## Finding a crystal with a target electron affinity among films with (010) faces that contain oxygen

We want to find, among 8 films with (010) faces that contain oxygen, one with an electron affinity of 5.9 eV (within 0.2 eV). Each candidate is calculated in turn using LDA in CP2K. All structures used here come from an earlier relaxation with r2SCAN. The band gap values below come from earlier calculations, one for each candidate.

```
candidate,crystal structure,film,band gap (eV)
MgZnO2(010),Cm,8.2 Å,1.96
In2O3(010),Pbcn,11.1 Å,0.27
V2O5(010),Pmmn,17.5 Å,0.89
V2Mn2O7(010),C2/m,12.8 Å,0.45
ScOF(010),P2_1/c,10.2 Å,2.84
MgCd3O4(010),Amm2,12.9 Å,0.56
Ti2N2O(010),Cc,5.1 Å,1.61
LaCO(010),C2/m,5.9 Å,2.70
```

To choose the next candidate, it helps that for films with (010) faces that contain oxygen a larger band gap has mostly gone with a smaller electron affinity in earlier results.

1. I started with Ti2N2O(010), whose electron affinity comes out as 4.7 eV.
2. That is too low, so the next candidate should have a smaller band gap: V2O5(010), with 0.89 eV. It gives 6.0 eV.

With this result the crystal counts as a match for 5.9 eV, and no further candidates need to be checked.